### Pressure as a means of setting the lattice parameter c of Ta2C (CdI2 type)

For Ta2C (CdI2 type), the pressure is sought that yields a lattice parameter c of 4.9276 Å, with a tolerance of 0.0020 Å. Answers are obtained from r2SCAN calculations carried out with the unnamed plane-wave code. In the present work, only the settings 0, 3, 6 and 9 GPa were accessible to calculation.

We begin at 0 GPa, which gives 4.9433 Å. The value obtained so far is too high. Since pressure usually shortens the lattice parameters, the next run used 6 GPa, which gave 4.9098 Å. A linear estimate based on the last two runs places the target near 2.8 GPa. The closest available setting is 3 GPa, which yields 4.9269 Å. The target is thus met at 3 GPa, where the value is 4.9269 Å. In total, three runs were needed.

All runs described above are collected in the table below, in chronological order.

\begin{tabular}{lr}
\hline
pressure (GPa) & c (Å) \\
\hline
0 & 4.9433 \\
6 & 4.9098 \\
3 & 4.9269 \\
\hline
\end{tabular}